At what biaxial strain in the (001) plane does the band gap of NbAlPb2O6 (P4/mmm) reach 0.94 eV, to within 0.01 eV? We answer this with PBE calculations in FLEUR MaX-R8.1. Since calculations could be done at -1, 0, +1 and +2 % only, the question must be answered among these values.

The search opens with a run at +1 %, which gives 0.88 eV. Too low so far. Since one run alone does not show which way to go, a second one follows at 0 %, yielding 0.94 eV. That is close enough to 0.94 eV, and the search stops after two runs.